## Adjusting the pressure to obtain a target mean nearest-neighbour distance for SrTe (rock salt)

The aim was to find the pressure at which the mean nearest-neighbour distance of SrTe (rock salt) reached 3.33 Å within 0.01 Å. This was determined from PBE+D3 calculations in Quantum ESPRESSO 7.5. The grid of settings comprised 0, 1, 2 and 4 GPa only.

The search began at 4 GPa, where the value was 3.22 Å. The value obtained so far was too low. Since pressure usually brings the atoms closer together, the next run used 1 GPa, which gave 3.30 Å. The straight line through the previous two runs crossed the target at about −0.1 GPa. At 0 GPa, the setting nearest to this, the value was 3.33 Å. This was within the tolerance, and the search ended.